## Finding the thickness of a film with (010) faces at which NiPdGe (Amm2) reaches a set density of states near the Fermi level

Using PBE in CP2K, I search for the thickness of a film with (010) faces that gives NiPdGe (Amm2) a density of states near the Fermi level of 0.45 states/eV per atom, with a tolerance of 0.01 states/eV per atom. In this workflow I am limited to the settings 5.5, 11.1, 16.6 and 22.2 Å.

My first run is at 16.6 Å and gives 0.36 states/eV per atom.

The value is below the target. With a single run I cannot tell which direction raises it, so I try 22.2 Å next and get 0.34 states/eV per atom.

The last step went the wrong way, so I run at 5.5 Å, on the other side. It gives 0.45 states/eV per atom.

That is within the tolerance, so the search stops here.

The table below lists every run described above, in the order I made them.

```
thickness (Å)  DOS within 0.2 eV of the Fermi level (states/eV per atom)
16.6                                                                0.36
22.2                                                                0.34
5.5                                                                 0.45
```